## Finding the pressure that gives Co7Cu2Ag3 (P3m1) a target volume per atom

Using PBEsol in GPAW, the pressure was adjusted from run to run to bring the volume per atom of Co7Cu2Ag3 (P3m1) to 12.01 Å³, within 0.03 Å³. The available settings are limited to 0, 2.5, 5 and 10 GPa.

Starting at 2.5 GPa, the value obtained is 12.16 Å³.
The value so far is too high. Since pressure lowers the volume per atom, the next run used 10 GPa, which gave 11.73 Å³.
Drawing a straight line through the last two results puts the target near 5.1 GPa. At 5 GPa, the nearest setting available, the value is 12.01 Å³.
That lies close enough to 12.01 Å³, and the search stops after three runs.

The table below lists every run described above, in the order in which they were carried out.

```
pressure (GPa)  volume per atom (Å³)
2.5                            12.16
10                             11.73
5                              12.01
```